The search concerns which of 16 crystals of space group P-6m2 has a longitudinal speed of sound of 7.067 km/s to within 0.200 km/s. Candidates are evaluated one by one using r2SCAN in the unnamed plane-wave code.

The table below lists the previously known mean atomic mass of each candidate.

```
candidate   mean atomic mass (u)
RbSr2AsBr2                  82.6
Zr2TaNbN4                   64.0
HfMoN2                      75.6
AlGaIn2Se6                  80.0
AlGaIn2S6                   51.9
ZrMoN2                      53.8
Zr2HfNbN4                   63.7
Cr3Ge2                      60.2
InAg2Au                    131.9
ZrTaN2                      75.0
TaNbN2                      75.5
WN2                         70.6
Cu3Ag3Sn2                   94.0
AlGaIn2O6                   42.2
Nb2AsP                      72.9
HfNbV2N4                    53.7
```

Earlier results for crystals of space group P-6m2 show that a higher mean atomic mass mostly goes with a lower longitudinal speed of sound, and this trend is used to guide the choice of candidates.

The first candidate, HfMoN2, yields a longitudinal speed of sound of 6.462 km/s. Since this result is too low, a crystal with a lower mean atomic mass is selected next: WN2, with 70.6 u, which gives 7.527 km/s. A higher mean atomic mass is sought next because the value is too high, and ZrTaN2, with a mean atomic mass of 75.0 u, gives 6.952 km/s. This result is within the tolerance, so this crystal was identified as the one sought.